# Tuning the lattice parameter a of Al3Ga4As6P (R3m) by pressure

The aim is to find the pressure at which the lattice parameter a of Al3Ga4As6P (R3m) reaches 3.90 Å, within 0.01 Å. This is determined by a series of PBE+D4 calculations in CP2K. Within this study, a crystal can be evaluated at 0, 1.5, 3 and 6 GPa only.

At 0 GPa, the initial calculation yields 3.99 Å. So far the value is too high. It is known that pressure usually shortens the lattice parameters. The search therefore moves to 3 GPa, and the result is 3.94 Å.

A linear estimate from the two latest runs gives approximately 5.4 GPa. The nearest available setting is 6 GPa, where the result is 3.90 Å. This is within the tolerance around the target, and no further runs are needed. The search required three runs in total.